Searching among crystals that contain vanadium for a target formation energy

Out of 12 crystals that contain vanadium, we wanted the one whose formation energy is -2.070 eV/atom, give or take 0.080 eV/atom. Each candidate was calculated in turn with LDA, using SIESTA. Here is the mean nearest-neighbour distance of each candidate, taken from earlier calculations:

```
candidate,mean nearest-neighbour distance (Å)
VPd2 (Immm),2.642
NbVC2 (R-3m),2.118
HfTi3V2N6 (Pmm2),2.067
TaVCN (P-6m2),2.046
TaVGe4 (Pmc2_1),2.567
V2WMoS8 (Pmm2),2.342
TaNb2V3N6 (P31m),1.887
Nb2VSnO8 (Imm2),1.982
TaV3C4 (P-6m2),1.997
VRh (P4/mmm),2.614
BiVO4 (Cmmm),1.931
V4Ge3Sn2C3 (P3m1),2.179
```

The choice is guided by earlier results for crystals that contain vanadium: in those, a larger mean nearest-neighbour distance mostly came with a higher formation energy.

Starting with V2WMoS8, the calculated formation energy is -1.122 eV/atom. The value is too high. Going to a smaller mean nearest-neighbour distance leads to HfTi3V2N6 at 2.067 Å, which gives -2.122 eV/atom. This is close enough to the target of -2.070 eV/atom, so the search ends here, after two runs.